**Search among crystals that contain aluminium for a target formation energy**

This search looks among 10 crystals that contain aluminium for a formation energy of −0.160 eV/atom, within 0.030 eV/atom, calculating one candidate at a time with r2SCAN in the unnamed code.

The table below lists the volume per atom of each candidate, taken from earlier calculations.

| candidate | structure | volume per atom (Å³) |
|---|---|---|
| Al2RhRu | P4/mmm | 13.21 |
| TiAl2Ru3 | P-3m1 | 13.64 |
| AlCu3 | Pm-3n | 12.23 |
| Al3Ga2InN6 | Pm | 11.51 |
| AlBiAsP | R3m | 27.31 |
| GaAlAs2 | Cm | 22.82 |
| ScAl2GaO6 | P2_1/c | 9.80 |
| AlGa2InAs4 | Pm | 24.14 |
| AlIn3AsN3 | P3m1 | 17.08 |
| V2AlN | P6_3/mmc | 11.48 |

In earlier results for crystals that contain aluminium, crystals with a larger volume per atom mostly show a higher formation energy, and the candidates are chosen accordingly.

Starting with AlGa2InAs4, the formation energy comes out as −0.455 eV/atom. AlBiAsP follows, as its volume per atom of 27.31 Å³ is larger and the last result was too low. The result is −0.153 eV/atom. This is within the tolerance of the target, so this crystal is the one sought.